Calculations with LDA in CP2K are used, one candidate at a time, to find which of 11 crystals with the zinc-blende structure reaches a lattice parameter a of 4.50 Å, allowing 0.04 Å. For each candidate, the table gives the mean atomic mass, which is known in advance.

\begin{tabular}{lr}
\hline
candidate & mean atomic mass (u) \\
\hline
BiI & 168 \\
ZnSe & 72 \\
NiGe & 66 \\
HgSe & 140 \\
MgSe & 52 \\
MnAs & 65 \\
NiSe & 69 \\
CdSe & 96 \\
ScSe & 62 \\
ScP & 38 \\
ZnO & 41 \\
\hline
\end{tabular}

Within crystals with the zinc-blende structure, previous results suggest that a higher mean atomic mass usually comes with a larger lattice parameter a, so the mean atomic mass serves as a guide.

First to be calculated is MnAs, which comes out at 5.51 Å. To bring the result down, a crystal with a lower mean atomic mass is needed, and ZnO, with a mean atomic mass of 41 u, gives 4.51 Å. This meets the target of 4.50 Å within the tolerance, so this crystal is the match, after two runs.